**Tuning the volume per atom of LiAlO2 (P3m1) through the share of Al replaced by Ga**

We searched for the share of Al replaced by Ga that gave LiAlO2 (P3m1) a volume per atom of 10.6 Å³, within 0.1 Å³. The calculations used MACE-MPA-0 in MACE 0.3.16. The answer had to come from runs at 0, 33.3, 66.7 and 100 %. Those were the only settings allowed.

We started at 66.7 %. The result was 10.9 Å³.

This was too high. With one run only, the direction was unknown. A run at 0 % gave 10.3 Å³.

A linear estimate put the target at about 33 %. The next run used 33.3 %, the nearest setting. Result: 10.6 Å³.

The target was 10.6 Å³, and this result fell within the tolerance. The search ended.

The table shows each run in turn, from the first to the last.

```
share replaced (%)  volume per atom (Å³)
66.7                                10.9
0                                   10.3
33.3                                10.6
```